Search over biaxial strain in the (0001) plane for a target density in VS2 (CdI2 type)

The search described below seeks the biaxial strain in the (0001) plane at which VS2 (CdI2 type) has a density of 3.988 g/cm³, within 0.008 g/cm³, with every run done with LDA in CP2K 2026.2. Runs are available at 0, +1.2, +2.4 and +3.6 % and at no other settings, which means the setting in question can only be one of these.

The initial run is made at 0 % and gives 4.100 g/cm³. It is known that stretching a crystal usually lowers its density. With the current value too high, this pointed the search toward +1.2 %, and the run there gave 4.039 g/cm³. From a straight line through the last two runs, the target should be reached at about +2.2 %. The next run is therefore made at +2.4 %, the nearest setting available, and gives 3.985 g/cm³. This lies within the tolerance, so the search ends here after three runs.